The goal is to find, among 16 sheets that contain selenium, a crystal with a minimum direct gap of 1.081 eV. A deviation of 0.050 eV is accepted. The minimum direct gap of each candidate is computed separately with LDA in CP2K 2026.2. Earlier calculations give the mean nearest-neighbour distance for every candidate. The following table lists them.

| candidate | form | mean nearest-neighbour distance (Å) |
|---|---|---|
| AlSe | single layer | 2.434 |
| InSe | turned 180°, Se over Se | 2.625 |
| Mo3Se2S4 | 2 layers | 2.410 |
| Sn4SeS3 | single layer | 2.605 |
| BiSbTeSe2 | parallel, Se over Bi | 2.882 |
| Sn2SeS | single layer | 2.605 |
| GaInSe2 | parallel, Se over Ga | 2.536 |
| Sn3Se4S2 | 2 layers | 2.623 |
| GaSbTeSe2 | single layer | 2.738 |
| ScSb3Te5Se | single layer | 2.863 |
| ScGe2SbSe5 | single layer | 2.707 |
| Al2TeSe | 3 layers | 2.531 |
| MoSe2 | 5 layers | 2.510 |
| GeSnSe4 | single layer | 2.573 |
| Mo2TeSe3 | 2 layers | 2.541 |
| Zr2Se3S | 2 layers | 2.589 |

Earlier results for sheets that contain selenium show that those with a larger mean nearest-neighbour distance mostly have a smaller minimum direct gap. This trend guides the choice of candidates.

The search begins with MoSe2, which gives a minimum direct gap of 1.526 eV. Too high, so we move to a larger mean nearest-neighbour distance. The candidate is Sn4SeS3, at 2.605 Å. The calculation yields 0.970 eV. A straight line through the last two results puts the target at a mean nearest-neighbour distance of about 2.586 Å. Of the crystals left, Zr2Se3S comes nearest with 2.589 Å, and it gives 0.301 eV. The result for Zr2Se3S moved away from the target, against the rule of thumb. So mean nearest-neighbour distance is not all that counts. Since the value is too low, the next candidate should have a smaller mean nearest-neighbour distance. We chose GaInSe2, with 2.536 Å, and found 1.084 eV. This matches the target of 1.081 eV within the tolerance. It is the crystal that was sought.